# Finding a wanted mean nearest-neighbour distance among crystals of space group P4_2/mnm that contain fluorine

In this section I look among 11 crystals of space group P4_2/mnm that contain fluorine for one whose mean nearest-neighbour distance is 2.072 Å, to within 0.010 Å. Each candidate was calculated in turn with PET-OMat-S, using UPET. The following table shows the mean atomic mass for each candidate, known in advance.

```
candidate	mean atomic mass (u)
CoF2	32
NiF2	32
ZnF2	34
CrF2	30
PdF2	48
Li2MnF6	20
MnF2	31
MgF2	21
Li2CrF6	20
FeF2	31
CuF2	34
```

In earlier results for crystals of space group P4_2/mnm that contain fluorine, the mean atomic mass and the mean nearest-neighbour distance have mostly risen together, a higher mean atomic mass going with a larger mean nearest-neighbour distance. I follow this trend in picking the next candidate. A first calculation, for CoF2, gives 2.051 Å. As the value is too low, I went on to ZnF2, whose mean atomic mass of 34 u is higher. The calculation gives 2.067 Å. I stop here, since this crystal meets the target of 2.072 Å.